At which biaxial strain in the (0001) plane does the strain normal to the plane of ZrHfTiN3 (P3m1) reach 0.65 %, within 0.10 %? We answer this with PET-OMat-S calculations in UPET. Only -1.5, -0.75, +0.75 and +1.5 % are available as settings for the runs.

Starting at +0.75 %, we obtain −0.60 %. The current value is too low. Physics tells us that a crystal that is stretched in a plane usually gets thinner across it. On that basis we pick −1.5 % next and get 1.29 %. Fitting a straight line to the last two runs puts the target near −0.74 %. We take −0.75 %, the closest setting, which yields 0.63 %. This meets the target of 0.65 % within the tolerance, which ends the search after three runs.